At what share of Li replaced by Ag does the electronic permittivity of Li3NbS4 (P-43m) reach 3.20, to within 0.10? We answer this with calculations using PBEsol in VASP. We can carry out runs at 0, 33.3, 66.7 and 100 % and at no other settings.

At 100 %, the starting point, the result is 5.30. Starting at an end of the range gave a value that was too high. That leaves a single direction to search in, and the next choice is 33.3 %. It yields 3.74.

By a straight-line estimate from the two latest runs, we need about 10 %. The closest setting is 0 %, which gives 3.14. This meets the tolerance, and no further runs are needed.